Search among crystals that contain tungsten for a prescribed density of states near the Fermi level

From a set of 15 crystals that contain tungsten, a crystal with a density of states near the Fermi level of 0.745 states/eV per atom, within 0.020 states/eV per atom, is to be found by successive r2SCAN calculations with VASP. Values of the mean nearest-neighbour distance from earlier calculations are given below for all candidates.

<table>
<tr><th>candidate</th><th>structure</th><th>mean nearest-neighbour distance (Å)</th></tr>
<tr><td>TaAlW4Mo2</td><td>P4/mmm</td><td>2.74</td></tr>
<tr><td>WMo3</td><td>C2/m</td><td>2.73</td></tr>
<tr><td>WP2</td><td>Cmc2_1</td><td>2.26</td></tr>
<tr><td>WSb2</td><td>Pnnm</td><td>2.77</td></tr>
<tr><td>WSi3C4</td><td>P3m1</td><td>1.91</td></tr>
<tr><td>WMoN2</td><td>P-3m1</td><td>2.18</td></tr>
<tr><td>K2TiWO6</td><td>P4/mmm</td><td>2.08</td></tr>
<tr><td>W3Mo5</td><td>Cmm2</td><td>2.73</td></tr>
<tr><td>VWC2</td><td>Pmm2</td><td>2.15</td></tr>
<tr><td>KCaNbWO6</td><td>F-43m</td><td>2.13</td></tr>
<tr><td>AlWSe4</td><td>Cmmm</td><td>2.48</td></tr>
<tr><td>TiIrRuW</td><td>P4mm</td><td>2.58</td></tr>
<tr><td>TaW</td><td>Cmmm</td><td>2.78</td></tr>
<tr><td>TaNb2WP4</td><td>Amm2</td><td>2.50</td></tr>
<tr><td>TiWN2</td><td>R-3m</td><td>2.12</td></tr>
</table>

For crystals that contain tungsten, it is known from earlier results that the density of states near the Fermi level is mostly higher where the mean nearest-neighbour distance is larger. This relation is applied when candidates are chosen.

The first candidate, W3Mo5, yields a density of states near the Fermi level of 0.534 states/eV per atom.

The value falls short of the target, so a candidate with a larger mean nearest-neighbour distance is chosen. For TaW (2.78 Å), 0.732 states/eV per atom is obtained.

The target of 0.745 states/eV per atom is thus met by this crystal, and no further candidates were examined.